### Sc2AlN3 (P-3m1): strain along [0001] under uniaxial stress required for a target volume per atom

The strain along [0001] under uniaxial stress is sought at which Sc2AlN3 (P-3m1) has a volume per atom of 10.52 Å³, within 0.01 Å³, using calculations with PBE in GPAW. No settings other than -1.6, -0.8, 0, +0.8 and +1.6 % were accessible to the calculations.

At 0 %, the first run yields 10.46 Å³. It is known that stretching a crystal usually gives it more volume. As the current value is too low, the next run uses +0.8 % and gives 10.52 Å³. This falls within the tolerance, which concludes the search.